## Search for a target effective hole mass among crystals that contain germanium

A crystal with an effective hole mass of 1.86 mₑ within 0.08 mₑ is sought among 15 crystals that contain germanium. The calculations, performed one candidate at a time, employ r2SCAN in VASP. The crystal structures entering these calculations had been optimized with PBEsol.

For each candidate, the band gap has been determined in earlier calculations. These values are collected below.

| candidate | band gap (eV) |
|---|---|
| Si2GeSnO8 (Pm) | 3.0 |
| Ge2Sn2TeSeS2 (P1) | 0.4 |
| In2SiGeO7 (Cm) | 3.2 |
| MgGeO3 (C2/c) | 3.3 |
| Ba4Si3GeO12 (P1) | 4.9 |
| GeNi2O4 (spinel) | 2.1 |
| Zr2HfGeO8 (P-4m2) | 1.5 |
| GePbB2O6 (R-3) | 4.3 |
| HfGeO4 (Pmn2_1) | 2.7 |
| Ge4SnTe4S (R3m) | 0.5 |
| Si3Ge3N8 (R-3m) | 3.2 |
| Si6GeSn5 (Cm) | 0.4 |
| SiGe2SnO8 (P2/m) | 2.5 |
| HfSiGe2O8 (P3m1) | 4.0 |
| SrTi2GeO6 (P4mm) | 1.6 |

As earlier results for crystals that contain germanium show, candidates whose band gap is larger usually have an effective hole mass that is larger as well. The search is steered by this trend. The first candidate is SiGe2SnO8, with a calculated effective hole mass of 1.43 mₑ. With the result too low, In2SiGeO7 is selected for its larger band gap (3.2 eV). Its calculated value is 1.91 mₑ. Accordingly, this is the crystal in question, and the search ends here.